For SrTaNb2O6 (Amm2), I searched for the biaxial strain in the (100) plane that gives a mean nearest-neighbour distance of 2.038 Å within 0.001 Å, using PET-MAD-S 1.6 in UPET. Only -3, -2, -1 and 0 % can be run, and nothing in between.

I began at -1 % and got 2.042 Å.

Current result: too high. Stretching a crystal usually moves its atoms apart, so the correction points one way, and -3 % is the next run. It gives 2.030 Å.

A straight-line estimate through the last two runs gives about -1.7 %. Running the nearest setting, -2 %, yields 2.038 Å.

That is close enough to 2.038 Å to be within the tolerance, so no further runs are needed.